Target minimum direct gap within a group of films that contain tellurium

Search over 11 films that contain tellurium for a minimum direct gap of 1.982 eV, within 0.060 eV. Method: PBEsol. Program: Quantum ESPRESSO. One candidate per run.

Mean nearest-neighbour distance for each candidate, from earlier calculations:

| candidate | crystal structure | film | mean nearest-neighbour distance (Å) |
|---|---|---|---|
| Cd2HgTe2Se(11-20) | P3m1 | 6.7 Å | 2.6885 |
| Sc2GeTe4(100) | I-4m2 | 14.6 Å | 2.8048 |
| BeTe(110) | zinc blende | 17.8 Å | 2.4063 |
| Hg3Te2Se(11-20) | P3m1 | 4.5 Å | 2.6712 |
| CaMgTe2(110) | – | 9 Å, Mg at the surface | 2.9062 |
| SnTe(001) | rock salt | 15.7 Å | 3.0236 |
| MgZnTe2(11-20) | R3m | 8.8 Å | 2.6384 |
| Zn6Te5Se(100) | C2 | 19.1 Å | 2.5406 |
| Pb5TeS4(110) | I4/m | 13.4 Å | 2.7704 |
| Cd2Hg2Te3Se(11-20) | P3m1 | 4.5 Å | 2.6741 |
| Cs2Te(001) | Pnma | 17.1 Å | 3.6754 |

For films that contain tellurium, earlier results indicate that the minimum direct gap is mostly smaller where the mean nearest-neighbour distance is larger. The search uses this to decide which candidate to try. First candidate: Cd2Hg2Te3Se(11-20), with 1.767 eV. The result is below the target. Zn6Te5Se(100) has a smaller mean nearest-neighbour distance (2.5406 Å) and is tried next. It gives 1.425 eV. The result for Zn6Te5Se(100) moved away from the target, against the rule of thumb. So the mean nearest-neighbour distance is not all that counts. The search goes on. Since the value is too low, I choose a crystal with a smaller mean nearest-neighbour distance, namely BeTe(110) at 2.4063 Å. Its result is 1.958 eV. This is the one that was looked for, with the target of 1.982 eV met.